The question for Ga2SeS (P-6m2) is at which strain along [1-100] under uniaxial stress its band gap reaches 1.79 eV, within 0.02 eV. We answer it with GLLB-SC calculations in GPAW. The crystal structures had been relaxed beforehand with PBE+D3(BJ). The choice is restricted to the settings we can actually run, which are -2, -1, 0, +1 and +2 %.

The first run, at +2 %, gives 1.67 eV. Too low at the very first setting, which was already at the edge of the range. So the search can only continue on one side, and 0 % is the next stop. It returns 1.91 eV. The straight line through the two most recent runs hits the target around +1.0 %. At +1 %, the nearest available setting, we get 1.79 eV. That result is within the tolerance, which wraps up the search after three runs.